The task: find the share of Se replaced by S that gives VCu3Se4 (P-43m) a formation energy of -0.46 eV/atom, within 0.01 eV/atom. We use MACE-MPA-0+D3(BJ) in MACE 0.3.16. The available runs use 0, 25, 50, 75 and 100 %, and nothing lies in between.

We start at 0 % and obtain -0.41 eV/atom. The search starts at the end of the available range, but the value there is too high. As a result, every remaining candidate lies on one side, and 50 % comes next. It yields -0.51 eV/atom.

A linear estimate from the last two runs puts the target near 25 %. We run the nearest available setting, 25 %, and obtain -0.46 eV/atom. With this value inside the tolerance, no further run is needed.